My target is a lattice parameter c of 3.414 Å for PbO2 (rutile), with a tolerance of 0.002 Å. I vary the share of O replaced by C and calculate each setting with r2SCAN in the unnamed code. For this question I am limited to the settings 0, 3.12, 6.25 and 12.5 %, and I cannot place runs between them.

I started at 6.25 %, which gives 3.421 Å. The value is above the target, and with a single point I cannot tell which way to move. I tried 12.5 % next and got 3.443 Å. Drawing a straight line through the last two results, I estimate the target at roughly 4.3 %. I ran the closest available setting, 3.12 %, and got 3.415 Å. This meets the target within the tolerance, so I concluded the search after three runs.